### Locating the biaxial strain in the (001) plane that gives MnCuAs (Pmm2) a chosen volume per atom

The aim is to find the biaxial strain in the (001) plane at which the volume per atom of MnCuAs (Pmm2) reaches 13.85 Å³, to within 0.01 Å³. Calculations with PBEsol in VASP are used for this. No settings other than -0.5, 0, +0.5 and +1 % are available for calculation.

First run: 13.76 Å³ at +0.5 %.

The value so far is too low. Since stretching a crystal usually gives it more volume, the next setting is +1 %, which gives 13.85 Å³. This is within the tolerance, so the search ends.